### Which of the films with (10-10) faces has the wanted ionisation energy

Among 11 films with (10-10) faces, find one with an ionisation energy of 5.47 eV to within 0.05 eV. Each candidate needs its own WC calculation in SIESTA.

The table shows the band gap for every candidate, taken from earlier calculations.

| candidate | crystal structure | film | band gap (eV) |
|---|---|---|---|
| ZnS(10-10) | wurtzite | 6.6 Å | 2.6 |
| ZnSnF6(10-10) | R-3 | 7.6 Å | 1.7 |
| Na2LiF3(10-10) | P-3m1 | 11.0 Å | 5.3 |
| CdSn2Te3(10-10) | P-3m1 | 7.8 Å | 0.5 |
| CdS(10-10) | P6_3mc | 3.6 Å | 2.1 |
| ZnO(10-10) | – | 11 Å, Zn at the surface | 1.1 |
| CdSe(10-10) | wurtzite | 14.9 Å | 1.2 |
| MgZn3O4(10-10) | – | 11 Å, Mg at the surface | 1.4 |
| Cd3TeSe2(10-10) | – | 11 Å, Te at the surface | 0.8 |
| Cd3Se2S(10-10) | – | 11 Å, S at the surface | 1.4 |
| Zn3CdO4(10-10) | – | 11 Å, Cd at the surface | 0.6 |

For films with (10-10) faces, earlier results link band gap and ionisation energy. Where the band gap is larger, the ionisation energy is mostly higher too. That steers the search.

The first candidate is ZnSnF6(10-10). Its ionisation energy comes out at 7.97 eV. The result is above the target. We move to CdSn2Te3(10-10), with a smaller band gap of 0.5 eV. Its result is 4.56 eV. A straight line through the last two results puts the target at a band gap of about 0.8 eV. Of the candidates left, Cd3TeSe2(10-10) comes nearest, at 0.8 eV, and it gave 5.01 eV. Drawing a straight line through the last two results suggests a band gap of about 1.1 eV. Next is ZnO(10-10), which comes nearest with 1.1 eV. It returns 5.99 eV. After four runs, the search stops without finding the crystal. The results and the guiding rule point to a band gap between 0.8 eV and 1.1 eV. No candidate left untried lies in that interval. The nearest was Cd3TeSe2(10-10), with 5.01 eV.